Search among 11 crystals with the zinc-blende structure for a minimum direct gap of 5.4 eV within 0.2 eV, calculating one candidate at a time with HSE03 in VASP. All structures had been relaxed with PBEsol before these calculations. The candidates, with mean atomic mass as already known:

```
candidate	mean atomic mass (u)
BN	12.4
HgS	116.3
SnC	65.4
CdTe	120.0
GaP	50.3
InAs	94.9
SiC	20.0
GaN	41.9
CuI	95.2
BaS	84.7
ZnS	48.7
```

Earlier results for crystals with the zinc-blende structure show that those with a higher mean atomic mass mostly have a smaller minimum direct gap. This guides the choice. The first candidate, HgS, gives 0.2 eV. That is too low, so the next candidate has a lower mean atomic mass: ZnS, with 48.7 u. It gives 3.2 eV. The value lies below the target, and a candidate with a lower mean atomic mass is taken: SiC (20.0 u), which gives 5.5 eV. This crystal meets the target of 5.4 eV within tolerance. Search ends.